Co (fcc): thickness of a film with (110) faces required for a given mean nearest-neighbour distance

For Co (fcc), the mean nearest-neighbour distance is to be brought to 2.3893 Å, within 0.0005 Å, by choice of thickness of a film with (110) faces. Each run is a calculation with PET-OMat-S in UPET 0.3.1. The set of settings for which results can be obtained is limited to 5, 6.2, 7.5 and 8.7 Å.

The first run, at 8.7 Å, gives 2.4002 Å. The first run, made at the end of the available range, gave too high a value. This leaves the settings on one side only. Of these, 6.2 Å is next, and it yields 2.3894 Å. The deviation from the target 2.3893 Å is within the tolerance. The search ends here.